Target: a transverse speed of sound of 3.5 km/s, within 0.1 km/s. The candidates are 12 crystals of space group Amm2. Their transverse speed of sound is calculated one by one with PET-OMAD-S in UPET 0.3.1. Earlier calculations give the volume per atom of each candidate. The table lists them.

```
candidate,volume per atom (Å³)
Nb6BC3,11.882
HfSi3C4,11.712
ZrHfTi2N2,13.682
ZrMoSi2Ge2,15.415
Ti3Nb3Si4,15.181
Cs5KS6,36.447
IrMoO5,12.937
AlIn3Sb2P2,28.298
HfV3Si8,13.519
Zr5HfAl2N2,16.961
Ti2VPd3Ge3,14.945
Y2GaSn2Sb,24.644
```

The candidates are crystals of space group Amm2. For such crystals of space group Amm2, earlier results link a larger volume per atom with a lower transverse speed of sound in most cases. The choice relies on this link.

HfSi3C4 is calculated first. Its transverse speed of sound is 4.0 km/s. That is too high. The next candidate has a larger volume per atom. It is ZrMoSi2Ge2, with a volume per atom of 15.415 Å³. It gives 3.5 km/s. The match is found. The search ends here, after two runs.